At which biaxial strain in the (0001) plane does W2TeSe3 (P3m1) have a band gap of 1.04 eV, to within 0.02 eV? We address this with r2SCAN+rVV10 calculations in the unnamed plane-wave code. Only the settings -3, -1.5, 0, +1.5 and +3 % were available for the runs.

At 0 %, the calculation yields 0.96 eV.
The value is too low. A single run cannot show the trend, so we also run at -3 %. That gives 1.09 eV.
Fitting a straight line to the last two runs points to about -1.8 %. We take -1.5 % as the nearest option. The result is 1.05 eV.
The result falls within the tolerance. In total, the search took three runs.